Which of 11 crystals that contain arsenic has an effective hole mass of 2.12 mₑ, within 0.02 mₑ? We calculate the effective hole mass with r2SCAN in VASP 6.6.1, one candidate at a time. Earlier calculations provide the band gap of every candidate, as listed here.

```
candidate         structure  band gap (eV)
ZrRhAs         half-Heusler          1.474
AlGa3SbAs3              R3m          0.657
ZnSnAsP          I2_12_12_1          0.755
CaMg2As2              P-3m1          1.668
CaAs2C                 R-3m          0.764
AlGaAsP                 R3m          1.675
Sr6Li2SbAsO12           R-3          3.805
Ga4B2SbAsP4            C222          0.381
NaAsSe2                 R3m          0.783
Hf2As2S               P-3m1          0.663
Ga6Sb4AsP                Cm          0.418
```

When choosing among crystals that contain arsenic, it helps that a larger band gap has mostly gone with a larger effective hole mass in earlier results for such crystals. We let this guide the search. The first candidate is CaMg2As2, and its effective hole mass comes out at 0.29 mₑ. We are too low, which points to a crystal with a larger band gap. With 3.805 eV, Sr6Li2SbAsO12 fits, and it gives 2.12 mₑ. This crystal matches the target of 2.12 mₑ, so the search ends after two runs.